Strain along [111] under uniaxial stress as a control on the mean nearest-neighbour distance of BaTiO3 (cubic perovskite)

For BaTiO3 (cubic perovskite), the goal is a mean nearest-neighbour distance of 2.167 Å within 0.001 Å, and the strain along [111] under uniaxial stress that gives it is sought through PET-MAD-S 1.6 calculations in UPET. The available settings were limited to -1, 0, +1 and +2 %.

The first run, at 0 %, gives 2.162 Å. The value so far is too low. Since stretching a crystal usually moves its atoms apart, the next setting is +2 %, which gives 2.167 Å. This is within the tolerance, and the search ends after two runs.